Determination of the strain along [0001] under uniaxial stress at which V3Sb2Se3 (P-62m) attains a target density

The aim is to find the strain along [0001] under uniaxial stress at which the density of V3Sb2Se3 (P-62m) equals 6.454 g/cm³ to within 0.008 g/cm³. Calculations were performed with PET-OMat-S in UPET. Within this data set, the setting takes the values -1.2, 0, +1.2 and +2.4 % only.

At 0 %, the first calculation yields 6.406 g/cm³.

The value obtained so far is too low, and stretching a crystal usually lowers its density. The search therefore moved to -1.2 %, where the result is 6.457 g/cm³.

The result agrees with the target of 6.454 g/cm³ within the tolerance, so no further runs were made.

Interpolation between the runs places exactly 6.454 g/cm³ at about -1.13 %.